At which biaxial strain in the (001) plane does the density of InN (rock salt) come to 8.296 g/cm³, within 0.010 g/cm³? This was determined from MACE-MPA-0 calculations in MACE. The available settings are limited to -2.25, -1.5, -0.75 and 0 %.

A first calculation was made at 0 %, giving 8.271 g/cm³. The value so far is too low. Since stretching a crystal usually lowers its density, the next run uses −1.5 %, which gives 8.408 g/cm³.

The target lies between the results at −1.5 % and 0 %, so −0.75 % is tried next. It gives 8.341 g/cm³. No setting was found that meets the tolerance. The target of 8.296 g/cm³ lies between the results for the neighbouring settings −0.75 % and 0 %, but neither result falls within tolerance. The closest is 0 %, with 8.271 g/cm³. A straight line between the two results reaches the target at about −0.27 %.

For reference, the complete set of runs is given below, in the order in which they were performed.

| strain (%) | density (g/cm³) |
|---|---|
| 0 | 8.271 |
| −1.5 | 8.408 |
| −0.75 | 8.341 |